### Matching a desired ionisation energy within films that contain zinc

Calculations with HSE06@PBE in GPAW were performed for one candidate at a time, in order to identify among 12 films that contain zinc one whose ionisation energy is 3.8 eV, within 0.1 eV. Prior to these calculations, the structures were relaxed with PBE.

Values of the band gap, obtained in earlier calculations, are available for all candidates and are listed below.

```
candidate,crystal structure,film,band gap (eV)
Ba3ZnP2S(110),P4/mmm,13.2 Å,1.09
ZnS(11-20),P6_3mc,5.8 Å,3.74
Zn3SO2(100),Imm2,6.9 Å,3.25
MgZn3O4(010),Cm,6.6 Å,3.47
ZnSb(010),Pbca,11.7 Å,0.82
MgZnO2(10-10),R-3m,3.5 Å,2.95
Ca2Zn2SeS3(11-20),P3m1,8.3 Å,3.32
MgZnS2(001),–,"10 Å, Zn at the surface",1.20
ZnSe(10-10),wurtzite,10.5 Å,2.57
ZnO(11-20),wurtzite,4.9 Å,3.25
ZnCd2Se2S(010),Cm,4.2 Å,2.98
Mg2ZnSi3N6(010),Cm,13.8 Å,2.51
```

For films that contain zinc, earlier results indicate that the ionisation energy is mostly higher where the band gap is larger. This was taken into account when the candidates were chosen. First, Ca2Zn2SeS3(11-20) was calculated, yielding an ionisation energy of 5.9 eV. As the value exceeded the target, Ba3ZnP2S(110), whose band gap is smaller at 1.09 eV, was calculated next and gave 3.8 eV. With this, the sought crystal was found after two runs in total.